### Search among crystals of space group P3m1 for a crystal with a given c-axis lattice thermal conductivity at 300 K

Among 10 crystals of space group P3m1, a crystal with a c-axis lattice thermal conductivity at 300 K of 29.30 W/(m K), within 2.00 W/(m K), was sought. Candidates were calculated one after another using PBEsol in VASP 6.6.1. Values of Debye temperature for each candidate, taken from earlier calculations, were as follows.

```
candidate   elastic Debye temperature (K)
AlGa2N3                            682.85
Al3SbAsP                           367.53
Al2GaAs2P                          395.09
Al6SbAs3P2                         385.52
ScAlAs2                            213.75
SrMg2AsP                           392.55
Si11Ge                             578.93
AlBP2                              685.76
CaMg2AsP                           436.44
CuSbS2                             299.02
```

The choice was guided by earlier results for crystals of space group P3m1: in most of them, a higher Debye temperature came with a higher c-axis lattice thermal conductivity at 300 K.

The first calculation, for ScAlAs2, gave 3.37 W/(m K).

Since the last result fell short of the target, Al3SbAsP was tried next, as its Debye temperature of 367.53 K was higher. It gave 17.74 W/(m K).

The last two results, joined by a straight line, suggested a Debye temperature of about 491.24 K. The next run was therefore for CaMg2AsP, at 436.44 K, and gave 4.60 W/(m K).

With CaMg2AsP, the value went the wrong way despite the rule of thumb, so Debye temperature was not the only factor. The search was continued. To bring the value up toward the target, Si11Ge was taken next for its higher Debye temperature of 578.93 K. The result was 30.51 W/(m K).

This crystal was accepted as the one sought, which ended the search.